The task is to bring the mean nearest-neighbour distance of GeSn3O8 (I-42m) to 1.9229 Å, within 0.0030 Å, by changing the biaxial strain in the (001) plane. Each run is a PBEsol calculation in the unnamed code. The choice is limited to -2.4, -1.2, 0, +1.2 and +2.4 %. A run at a setting in between is not possible.

At 0 %, the first run gives 1.9376 Å. With the value too high, and knowing that stretching a crystal usually moves its atoms apart, we choose -1.2 %. This run gives 1.9238 Å. The result lies within the tolerance of the target value. We stop.